I want to find the biaxial strain in its plane at which the band gap of MoO3 (single layer) reaches 3.543 eV, within 0.020 eV, using GLLB-SC calculations in GPAW. I used structures relaxed beforehand with PBEsol. My runs have to be done at one of 0, +0.75, +1.5 and +2.25 %.

At +2.25 % the result is 3.681 eV. My starting point was already at the end of the range, and the result there was too high. That leaves only one direction to go, so the next run was +1.5 %, which gave 3.549 eV. Close enough to 3.543 eV. Search done.